## Finding the biaxial strain in the (100) plane that gives Si3Ge3N8 (Imm2) a chosen mean nearest-neighbour distance

We seek the biaxial strain in the (100) plane at which Si3Ge3N8 (Imm2) has a mean nearest-neighbour distance of 1.870 Å, to within 0.001 Å, and we use MACE-MPA-0 in MACE to find it. We can run the calculation only at 0, +0.75, +1.5 and +2.25 %.

The search opens with a run at 0 %. It yields 1.863 Å. The value so far is too low. Since stretching a crystal usually moves its atoms apart, the next run moves to +0.75 %, which gives 1.870 Å. The value falls within the tolerance, which concludes the search.